## Li2TaNbO6 (R-3): finding the right biaxial strain in the (0001) plane for a target strain normal to the plane

Looking for the biaxial strain in the (0001) plane that puts the strain normal to the plane of Li2TaNbO6 (R-3) at 0.72 % to within 0.10 %, using PBEsol calculations in VASP. The available settings are limited to -2, -1, +1 and +2 %, and the answer must be sought among these.

We started at +1 % and got −0.72 %. The value so far is too low. Since a crystal that is stretched in a plane usually gets thinner across it, the next run uses −1 %, which gives 0.73 %. This falls within the tolerance of the target, and the search ends after two runs.